## In2AsN (P3m1): the biaxial strain in the (0001) plane required for a prescribed in-plane stress

To determine at which biaxial strain in the (0001) plane the in-plane stress of In2AsN (P3m1) comes to −0.673 GPa (within 0.200 GPa), we performed a series of PET-OMat-S calculations with UPET. Runs can be carried out only at -1.5, -0.75, +0.75 and +1.5 %, with no intermediate settings.

The search starts at −1.5 % with a result of −1.547 GPa. With the current value too low, the choice of the next setting follows from the fact that more stretching needs more tensile stress. Accordingly, +0.75 % is calculated next and yields 0.743 GPa. A straight line through the last two runs reaches the target at about −0.64 %. The nearest available setting is −0.75 %, which gives −0.774 GPa. Since this is within the tolerance, the search is complete after three runs.

The table below lists all of the runs described above, in the order in which they were carried out.

| strain (%) | in-plane stress (GPa) |
|---|---|
| −1.5 | −1.547 |
| 0.75 | 0.743 |
| −0.75 | −0.774 |